## Finding a target mean nearest-neighbour distance among crystals that contain chromium

The target is a mean nearest-neighbour distance of 1.527 Å, with a tolerance of 0.040 Å, among 13 crystals that contain chromium. Each candidate is calculated separately with r2SCAN in the unnamed code. The mean atomic mass is already known for every candidate and is listed below.

| candidate | mean atomic mass (u) |
|---|---|
| TaCrAlC (P6_3mc) | 67.98 |
| HfTa2CrW2 (C2/m) | 160.01 |
| Zr2Cr2ReW (C2/m) | 109.42 |
| TiNbCr2O8 (Cmmm) | 31.06 |
| CrBO3 (R-3c) | 22.16 |
| VCrO3 (R3c) | 30.19 |
| CrCuS2 (P-3m1) | 44.92 |
| TiTa2CrW2 (C2/m) | 138.24 |
| CrMo2N3 (Cmc2_1) | 47.65 |
| Na3CrBr6 (P-31c) | 60.04 |
| Cr2GeO4F2 (Pnma) | 30.96 |
| CrAlWC (P6_3mc) | 68.71 |
| Cr2WMoN4 (P2/m) | 54.98 |

Among crystals that contain chromium, a higher mean atomic mass has mostly gone with a larger mean nearest-neighbour distance in earlier results, so the next candidate is chosen accordingly.

For Cr2WMoN4, the first candidate, the result is 2.063 Å. The last result lies above the target. Going to a lower mean atomic mass, the choice is VCrO3 with 30.19 u, giving 1.962 Å. The result is above the target, so I moved to a crystal with a lower mean atomic mass, namely CrBO3 at 22.16 u. It gives 1.501 Å. With this result inside the tolerance, the search is complete after three runs.